### Finding the biaxial strain in the (010) plane at which TiO2 (Pbcn) reaches a wanted static permittivity

Problem: at which biaxial strain in the (010) plane does the static permittivity of TiO2 (Pbcn) reach 119, within 20? I answer this with PBE calculations in VASP. For the calculations, I am limited to -3, -1.5, 0, +1.5 and +3 %.

At 0 % I obtain 81. This is too low, and one run does not tell me which way to go, so I try +1.5 %. It gives 132.

This is within the tolerance, so the search ends here after two runs. Interpolation between the runs places exactly 119 near +1.12 %.